### Tuning the lattice parameter c of BaSrTi2Se6 (P4/mmm) by pressure

At which pressure does the lattice parameter c of BaSrTi2Se6 (P4/mmm) reach 9.759 Å, within 0.020 Å? PBE calculations in VASP answer this. Calculations are available only at 0, 2, 4 and 8 GPa.

First run: 0 GPa, giving 10.091 Å.

The last result is too high. As pressure usually shortens the lattice parameters, the next candidate is 4 GPa, whose run gives 9.899 Å.

Drawing a straight line through the last two runs puts the target near 6.9 GPa. The closest available setting is 8 GPa, which gives 9.746 Å.

This is within the tolerance of the target, and the search ends after three runs.